Tuning the band gap of ZnSe (wurtzite) by biaxial strain in the (0001) plane

This section finds, by PBE calculations in Elk, the biaxial strain in the (0001) plane at which the band gap of ZnSe (wurtzite) comes within 0.01 eV of 1.17 eV. Structures: relaxed with PBEsol prior to the calculations reported here. Calculations are available only at 0, +1, +2 and +3 %.

The first run, at 0 %, gives 1.39 eV.

The value from the first run, taken at the outermost setting, was too high. This left one side of the range open, and +1 % was tried next, with the result 1.37 eV.

The target has not yet been reached in this direction. At +3 %, further on, the value is 1.18 eV.

This satisfies the tolerance for the target value 1.17 eV, and the search ends after three runs.